Question: which of the 11 crystals of 5 elements has a minimum direct gap of 2.105 eV, within 0.100 eV? The minimum direct gap is calculated with r2SCAN in the unnamed code, one candidate at a time. Values of mean nearest-neighbour distance from earlier calculations are as follows.

| candidate | mean nearest-neighbour distance (Å) |
|---|---|
| BaSrCa2Sb2O (I4mm) | 2.807 |
| LuNbSiGeO8 (I-4m2) | 1.756 |
| BaInBO3F2 (P-62c) | 1.839 |
| CaCu2SiSeS3 (Cm) | 2.264 |
| BaSrZrHfO6 (F-43m) | 2.249 |
| LaAgPbTeO6 (F-43m) | 2.150 |
| LuYSc8Ga2N12 (C2/m) | 2.222 |
| KLiTaNbO6 (R3) | 1.995 |
| Sr2CaGa3Ge3H3 (R3) | 2.097 |
| LaAg2SbSe2O2 (P4mm) | 2.521 |
| BaTa2Al2Pb3O12 (I4mm) | 2.096 |

Earlier results for crystals of 5 elements show that those with a larger mean nearest-neighbour distance mostly have a smaller minimum direct gap. This guides the choice among the candidates.

1. Run 1, LaAg2SbSe2O2: 0.603 eV.
2. Below the target, so the choice moves to a smaller mean nearest-neighbour distance. LuYSc8Ga2N12 (2.222 Å) gives 0.705 eV.
3. Too low. Next candidate, smaller in mean nearest-neighbour distance: KLiTaNbO6 (1.995 Å), with 3.297 eV.
4. Linear estimate from the last two results: mean nearest-neighbour distance about 2.099 Å. Closest remaining candidate: Sr2CaGa3Ge3H3, at 2.097 Å. Result: 1.114 eV.
5. Estimate (straight line, last two results): mean nearest-neighbour distance of 2.051 Å. Remaining candidate closest to it: BaTa2Al2Pb3O12, 2.096 Å. Result: 2.097 eV.

The result matches the target 2.105 eV, so this is the crystal looked for. The search stops after five runs.